The volume per atom across crystals of space group P-42m: looking for a given value

The goal is to find which of 10 crystals of space group P-42m has a volume per atom of 22.01 Å³, within 0.30 Å³. The volume per atom is calculated with PBEsol in GPAW, one candidate at a time. The table below shows the known mean atomic mass of each candidate.

| candidate | mean atomic mass (u) |
|---|---|
| Si5GeSn2 | 56 |
| SrLiAl2InP4 | 43 |
| Si14SnC | 33 |
| Si5SnC2 | 35 |
| Ga5CuTe8 | 102 |
| Si14SnPb | 45 |
| AlGaIn2As4 | 78 |
| Si14GeC | 30 |
| Ag2AuAsS4 | 77 |
| Cu2AuAsS4 | 66 |

We use a trend to guide the search. For crystals of space group P-42m, earlier results link a higher mean atomic mass to a larger volume per atom in most cases. The first candidate is Si14SnC. Its volume per atom comes out as 19.27 Å³. The result falls short of the target. The next crystal needs a higher mean atomic mass. Si14SnPb fits this with 45 u. Its result is 21.81 Å³. The result lies within the tolerance. This crystal is the answer, found after two runs.